Here the question was which of 13 crystals of four elements reaches a maximum zone-centre phonon frequency without LO shift of 1024 cm⁻¹, to within 20 cm⁻¹. The candidates were done one after another with LDA in VASP 6.6.1. For each candidate, the mean atomic mass is already known, as listed below.

| candidate | structure | mean atomic mass (u) |
|---|---|---|
| Sr2TiSnO6 | I4/m | 43.8 |
| LaAl2BiO6 | R32 | 49.8 |
| ScZnInO4 | R3m | 41.3 |
| ZrSiN2O | Cc | 32.7 |
| Cs2SnPbI6 | P4/m | 135.3 |
| ZrHf2TiS8 | P-42m | 62.7 |
| BaCaHf2O6 | Amm2 | 63.0 |
| BaZr2PbO6 | Pmm2 | 62.3 |
| La2YAlO6 | R-3 | 49.0 |
| BaCaTi2O6 | Fm-3m | 36.9 |
| CaZnSeS | P3m1 | 54.1 |
| Al5GaSb3P3 | Cm | 55.2 |
| SrTaSeO2 | P4/mmm | 75.9 |

Earlier results for crystals of four elements show that those with a higher mean atomic mass mostly have a lower maximum zone-centre phonon frequency without LO shift. That gives a sensible way to choose which candidate to try. The first candidate is LaAl2BiO6, and its maximum zone-centre phonon frequency without LO shift comes out at 758 cm⁻¹. The value is too low. Going to a lower mean atomic mass leads to ZrSiN2O at 32.7 u, which gives 1022 cm⁻¹. With 1022 cm⁻¹, ZrSiN2O is close enough to 1024 cm⁻¹. That makes two runs altogether.